At what pressure does the minimum optical phonon frequency of ZrH (P4_2/mmc) come to 141.63 cm⁻¹, within 0.50 cm⁻¹? This is settled by calculations with Quantum ESPRESSO 7.5 using PBE. It should be kept in mind that the available settings are limited to 0, 3, 6 and 12 GPa.

A calculation at 6 GPa provides the starting value of 147.72 cm⁻¹.

The result exceeds the target, but one run alone does not reveal which way to move, so a further calculation at 12 GPa follows and gives 151.89 cm⁻¹.

A linear estimate based on the two latest runs gives roughly -2.8 GPa, and the calculation at the closest available setting, 0 GPa, returns 141.84 cm⁻¹.

The result is therefore close enough to the target, and the search concluded after three runs.